# Film height of WMoS4 (single layer) as a function of biaxial strain in its plane

Which biaxial strain in its plane brings the film height of WMoS4 (single layer) to 3.08 Å? We accept results within 0.01 Å. Each run is done with UPET 0.3.1 at the PET-MAD-S 1.6+D3(BJ) level. The list of possible settings is fixed: 0, +1.5, +3 and +6 %. Runs at other settings are not possible.

The search begins at 0 %, with a result of 3.10 Å. The opening run used one end of the settings. Its value is above what we want. Only the settings on one side can help now. With +1.5 %, the result is 3.08 Å. The result falls within the tolerance. The search is done, with two runs in total.